Tuning Al2Ga2AsP3 (Pm) to a set mean nearest-neighbour distance through the pressure

The mean nearest-neighbour distance of Al2Ga2AsP3 (Pm) depends on the pressure. Which pressure gives 2.367 Å, within 0.001 Å? PBEsol calculations in VASP are used to find out. Runs are available only at 0, 0.5, 1, 1.5 and 2 GPa.

Starting at 0 GPa gives 2.372 Å. Current value: too high. It is known that pressure usually brings the atoms closer together. That points to 1 GPa, which gives 2.362 Å. The last two runs, joined by a straight line, point to about 0.50 GPa. The closest available setting is 0.5 GPa, which gives 2.367 Å. This is within the tolerance. The search ends.

Runs, in the order made:

<table>
<tr><th>pressure (GPa)</th><th>mean nearest-neighbour distance (Å)</th></tr>
<tr><td>0</td><td>2.372</td></tr>
<tr><td>1</td><td>2.362</td></tr>
<tr><td>0.5</td><td>2.367</td></tr>
</table>